I wanted the pressure at which In5AsP4 (I-4) has a band gap of 0.552 eV, to within 0.020 eV. To find it, I ran PBE in VASP. I have 0, 2, 4 and 6 GPa to choose from when setting up runs, and nothing in between.

Starting at 0 GPa, I get 0.237 eV.

The next run uses 4 GPa and gives 0.565 eV. I chose it because the first run, made at the extreme setting, gave a result that was too low, so only settings on one side were left.

The target of 0.552 eV is met within the tolerance, and the search stops.

Interpolated between runs, 0.552 eV falls at roughly 3.84 GPa.